## Searching crystals of space group C2 for a given volume per atom

The search covers 14 crystals of space group C2. For each candidate, UPET calculates the volume per atom with PET-OMAD-S. The target is 24.2 Å³, with a tolerance of 0.6 Å³.

For all candidates, the mean atomic mass is known in advance. It is listed in the following table.

\begin{tabular}{lr}
\hline
candidate & mean atomic mass (u) \\
\hline
NaLiGe2 & 43.8 \\
ZrTiSi2Ge2 & 56.8 \\
Nb6As5P & 80.3 \\
Cd2As3P & 80.1 \\
Al6Sb2AsP3 & 47.8 \\
Si5Ge6Sn & 57.9 \\
Si3Ge2SnN8 & 32.9 \\
YSc2Al2InN6 & 36.0 \\
Cd2TeSe & 107.8 \\
Zn2Sn2SbP3 & 72.9 \\
Sc2GeTe2Se2 & 82.2 \\
Si9Pb & 46.0 \\
Ti2WSi5Ge & 54.7 \\
TaNbN2 & 75.5 \\
\hline
\end{tabular}

Earlier results for crystals of space group C2 show that those with a higher mean atomic mass mostly have a larger volume per atom. This guides the choice of candidates. Si9Pb is calculated first. It gives 16.6 Å³. The target is higher than this result. The next choice is Zn2Sn2SbP3, whose mean atomic mass is higher, at 72.9 u. It gives 24.1 Å³. The sought crystal has been found. No further candidates are checked.